For HfTaVS6 (P3m1), we vary the strain along [1-100] under uniaxial stress and calculate the mean nearest-neighbour distance with PBE+D3(BJ) in GPAW 26.7.0 until it meets 2.4436 Å, within 0.0007 Å. Only the settings -2, -1, 0, +1 and +2 % are available for runs.

The first run, at 0 %, gives 2.4574 Å. The value so far is too high. Since stretching a crystal usually moves its atoms apart, the search moves to -1 %, which gives 2.4505 Å. A linear estimate from the last two runs puts the target near -2.0 %. We run at -2 %, the closest available setting, and obtain 2.4436 Å. This value falls within the tolerance, and the search concludes.

For reference, the following table lists the runs described above in chronological order.

\begin{tabular}{lr}
\hline
strain (\%) & mean nearest-neighbour distance (Å) \\
\hline
0 & 2.4574 \\
-1 & 2.4505 \\
-2 & 2.4436 \\
\hline
\end{tabular}